Finding the biaxial strain in the (001) plane at which HfTiO4 (Pmmm) reaches a given band gap

Runs with r2SCAN in VASP were made to find the biaxial strain in the (001) plane at which HfTiO4 (Pmmm) had a band gap of 2.235 eV, within 0.007 eV. Runs were possible only at the following settings: -2, -1, 0, +1 and +2 %.

Starting at 0 %, the calculated value was 2.279 eV. The result was too high. With only one point, the direction was unknown, so +2 % was tried next, and it gave 2.197 eV. The last two runs, joined by a straight line, pointed to about +1.1 %. At +1 %, the closest available setting, the result was 2.238 eV. The result lay close enough to the target of 2.235 eV, so the search stopped here.